I looked for a minimum direct gap of 3.88 eV, within 0.08 eV, among 11 crystals that contain zinc. Each candidate was calculated in turn, using HISS in the unnamed code. Below is what earlier calculations give for the mean nearest-neighbour distance of each candidate.

```
candidate   structure  mean nearest-neighbour distance (Å)
Zn2SiSnO6          R3                                1.849
ZnCd3S4          P3m1                                2.456
Cu2ZnSnS4         I-4                                2.339
ZnCd3Se4         P3m1                                2.571
ZnS          wurtzite                                2.334
Cu2ZnSnSe4        I-4                                2.453
ZnS            P6_3mc                                2.334
ZnCd3Te4         P3m1                                2.758
ZnAlCuSe3          Cm                                2.388
ZnS              P3m1                                2.334
ZnAl2Se4        I-42m                                2.405
```

I chose by mean nearest-neighbour distance. In earlier results for crystals that contain zinc, crystals with a larger mean nearest-neighbour distance mostly have a smaller minimum direct gap.

I started with Cu2ZnSnSe4, which gave 1.42 eV.

Too low. Next was Zn2SiSnO6, with a smaller mean nearest-neighbour distance of 1.849 Å. The result was 5.48 eV.

The result was above the target. So I went to a larger mean nearest-neighbour distance and chose ZnS (P6_3mc) (2.334 Å). That gave 3.94 eV.

This one fits, so I stopped here.